**Searching among films with (010) faces that contain phosphorus for a crystal with a chosen surface energy**

Among 12 films with (010) faces that contain phosphorus, the aim is to find a crystal with a surface energy of 0.765 J/m², within 0.020 J/m². Each candidate is calculated in turn, using PET-MAD-S 1.6+D3(BJ) in UPET.

Each candidate's mean nearest-neighbour distance has been calculated before, and the table below summarizes these results.

| candidate | crystal structure | film | mean nearest-neighbour distance (Å) |
|---|---|---|---|
| Al2In2As3P(010) | Cm | 4.1 Å | 2.4052 |
| Sr3P4(010) | Fdd2 | 12.9 Å | 2.5802 |
| ZnSnAsP(010) | Cc | 8.1 Å | 2.4089 |
| Ga3AsP2(010) | Imm2 | 17.5 Å | 2.3544 |
| In3AsP2(010) | Imm2 | 19.2 Å | 2.5477 |
| Al5SbAs3P(010) | Imm2 | 4.1 Å | 2.3925 |
| AlIn2As2P(010) | Cm | 8.3 Å | 2.4409 |
| AlGa5P6(010) | Cm | 17.3 Å | 2.3346 |
| AlGa3P2N2(010) | Cm | 5.3 Å | 1.9893 |
| CoP2(010) | P2_1/c | 11.1 Å | 2.1633 |
| In3Sb2P(010) | Imm2 | 13.4 Å | 2.6401 |
| Al2GaAs2P(010) | Cm | 4.0 Å | 2.3359 |

The choice is guided by earlier results for films with (010) faces that contain phosphorus, where the surface energy is mostly lower when the mean nearest-neighbour distance is larger. Beginning with Al2In2As3P(010), the workflow obtains a surface energy of 0.715 J/m². The result falls short of the target, so the search moves to Al5SbAs3P(010), whose mean nearest-neighbour distance of 2.3925 Å is smaller. It gives 0.768 J/m². This crystal satisfies the target within the tolerance, which ends the search after two runs.